This record covers a search among 12 crystals that contain cadmium for a volume per atom of 17.1 Å³ within 0.8 Å³. The volume per atom of each candidate was calculated individually, using vdW-DF-C09 in SIESTA. The candidates and their known mean atomic mass were as follows.

```
candidate   structure  mean atomic mass (u)
CdGeN2          I-42d                 53.26
CdAg           P4/mmm                110.14
CdSnSb2          P3m1                118.66
MgZnCd2S4          Cm                 55.34
CdHgTeS          P3m1                118.16
CdSnS2         P4/mmm                 73.81
Cd5Te4S        I4/mmm                110.45
Ca2CdN2        I4/mmm                 44.12
In2CdO4        spinel                 58.01
CdGeTeSe        P-6m2                 97.90
ZnCd2HgTe4         Cm                125.15
CdSn5O6          P4mm                 66.83
```

For crystals that contain cadmium, earlier results indicated that the volume per atom was mostly larger where the mean atomic mass was higher. The search made use of this.

CdGeTeSe was calculated first. Its volume per atom came out at 34.1 Å³. The value was above the target. Ca2CdN2 followed, with a lower mean atomic mass of 44.12 u, and yielded 16.8 Å³. This crystal fulfilled the target, 17.1 Å³, and the search ended after two runs.